Our task is to find, among 13 crystals that contain antimony, a crystal whose shear modulus equals 73.42 GPa within 2.00 GPa. Calculations with PBE in VASP 6.6.1 are carried out for one candidate at a time.

We begin from the values of volume per atom found in earlier calculations, which are given for each candidate in the table.

| candidate | volume per atom (Å³) |
|---|---|
| BiSb7 (R3m) | 32.7 |
| B6Sb (R-3m) | 10.4 |
| Al6SbAs4P (Cm) | 24.1 |
| SrMg2Sb2 (P-3m1) | 30.8 |
| In5SbAsP3 (R3m) | 29.0 |
| MgCuSb (half-Heusler) | 20.4 |
| Li3Sb (P6_3/mmc) | 19.8 |
| Al2Ga2Sb3As (Pm) | 28.4 |
| AlSb (zinc blende) | 30.3 |
| Li3LaSbP (P3m1) | 20.5 |
| CaIn2SbP (P6_3mc) | 29.2 |
| WMoSb2 (P-6m2) | 20.0 |
| AlGa4SbAs4 (Imm2) | 24.9 |

Since earlier results for crystals that contain antimony show that a larger volume per atom mostly accompanies a lower shear modulus, we let the volume per atom guide the choice. The search starts at AlSb, whose calculated shear modulus is 28.76 GPa. This is too low, so a crystal with a smaller volume per atom is taken next: Li3LaSbP, with a volume per atom of 20.5 Å³. It gives 33.06 GPa. Too low a value calls for a smaller volume per atom. The next candidate is B6Sb, at 10.4 Å³, and it yields 135.22 GPa. Too high a value calls for a larger volume per atom. The next candidate is WMoSb2, at 20.0 Å³, and it yields 72.87 GPa. This meets the requirement, and the search is complete after four runs.